## Screening crystals of three elements for a target effective electron mass

Aim: a crystal among 14 crystals of three elements with an effective electron mass of 0.656 mₑ, within 0.020 mₑ. Method: PBEsol in the unnamed code, one candidate at a time.

For each candidate the band gap is available from earlier calculations and is listed here.

```
candidate  structure  band gap (eV)
Na3CrBr6       P-31c          1.673
MnCd3Te4        Pmm2          0.898
K5Li3O4        P-43m          2.129
YGaP2           P3m1          0.720
Sr4Te3S        Pm-3m          1.691
In3BiS6       P2_1/m          1.491
KBeN            Cmce          1.536
Sc2InN3         Immm          1.081
Zn2TeSe          R3m          0.510
MnCd2S3        I-4m2          0.946
GeSnO4        P2_1/m          1.292
Li7SbO6           R3          3.754
K2Na3Cl5      I4/mmm          4.815
LaSbO4        Cmc2_1          2.314
```

In earlier results for crystals of three elements, the ones with a larger band gap have mostly shown a larger effective electron mass. This guides which candidate I try next.

I start with YGaP2. Its effective electron mass comes out as 0.110 mₑ.

Too low. The next candidate has a larger band gap: In3BiS6 (1.491 eV). The result is 0.387 mₑ.

Drawing a straight line through the last two results gives a band gap of about 2.240 eV for the target. Of those left, LaSbO4 is closest, at 2.314 eV. The result is 0.530 mₑ.

The value is below the target. I move to Li7SbO6, whose band gap is larger (3.754 eV), and obtain 0.651 mₑ.

The result is close enough to 0.656 mₑ, so this crystal is my answer.